## Searching films with (10-10) faces for a chosen surface energy

Calculations with PBE+D3(BJ) in CP2K 2026.2 search 8 films with (10-10) faces for a surface energy of 1.09 J/m², within 0.03 J/m², one candidate at a time.

For each candidate, earlier calculations already provide the mean nearest-neighbour distance. The following table summarises these values.

```
candidate             crystal structure    film  mean nearest-neighbour distance (Å)
CdSe(10-10)                    wurtzite   3.7 Å                                2.613
CuSn(10-10)                   NiAs type   7.1 Å                                2.579
ZnO(10-10)                     wurtzite   5.6 Å                                1.899
AlGa2In3As3P3(10-10)               P31m  18.5 Å                                2.459
LiCl(10-10)                    wurtzite   6.8 Å                                2.275
Al2GaB3P3N3(10-10)                 P31m   9.6 Å                                1.720
CdS(10-10)                     wurtzite   3.6 Å                                2.485
SnO2(10-10)                      P3_121   7.6 Å                                1.998
```

Earlier results indicate that, within films with (10-10) faces, the surface energy is mostly lower where the mean nearest-neighbour distance is larger. This trend guides the selection.

A calculation for LiCl(10-10), the first candidate, yields 0.37 J/m². That is too low, so the next candidate has a smaller mean nearest-neighbour distance: Al2GaB3P3N3(10-10), at 1.720 Å. It gives 1.70 J/m². The linear estimate from the two latest results points to a mean nearest-neighbour distance near 1.975 Å. The closest remaining candidate is SnO2(10-10), at 1.998 Å, which yields 0.97 J/m². From the last two results, a linear estimate places the target at a mean nearest-neighbour distance of about 1.952 Å. We choose ZnO(10-10), whose mean nearest-neighbour distance of 1.899 Å is nearest, and obtain 1.07 J/m². With this result, the search has found the crystal it looks for.